# Selection of a crystal with a target minimum direct gap from crystals of three elements

Among 10 crystals of three elements, the one with a minimum direct gap of 2.677 eV, within 0.200 eV, is sought. The minimum direct gap is calculated with rSCAN in VASP for one candidate at a time.

Below, each candidate is listed with its volume per atom from earlier calculations.

<table>
<tr><th>candidate</th><th>volume per atom (Å³)</th></tr>
<tr><td>HfNiSi (half-Heusler)</td><td>15.751</td></tr>
<tr><td>LiSbTe2 (R-3m)</td><td>28.754</td></tr>
<tr><td>Ga2InAs3 (P3m1)</td><td>24.678</td></tr>
<tr><td>Pb2TeS (P4/mmm)</td><td>30.931</td></tr>
<tr><td>Ga5AsP4 (I-4m2)</td><td>20.717</td></tr>
<tr><td>K2PdC2 (P-3m1)</td><td>23.810</td></tr>
<tr><td>AgHF2 (R-3m)</td><td>13.795</td></tr>
<tr><td>LiBF4 (P-43m)</td><td>9.433</td></tr>
<tr><td>ZrNF (half-Heusler)</td><td>11.539</td></tr>
<tr><td>KClO3 (P2_1/m)</td><td>16.661</td></tr>
</table>

Candidates are selected using a trend found in earlier results for crystals of three elements: those with a larger volume per atom mostly have a smaller minimum direct gap. A first calculation is made for LiSbTe2, yielding 1.024 eV. The last result falls short of the target. A candidate with a smaller volume per atom is therefore calculated: K2PdC2 (23.810 Å³), which yields 1.563 eV. A linear estimate from the last two results places the target near a volume per atom of 13.592 Å³. The closest remaining candidate is AgHF2, at 13.795 Å³, which yields 1.907 eV. This result is below the target, so a crystal with a smaller volume per atom is taken next: ZrNF, whose volume per atom is 11.539 Å³. It gives 4.240 eV. The search was ended at this stage. According to the guiding rule and the values computed so far, a volume per atom between 11.539 Å³ and 13.795 Å³ would be required. None of the untried candidates has a volume per atom in that range. The closest value, 1.907 eV, was obtained for AgHF2.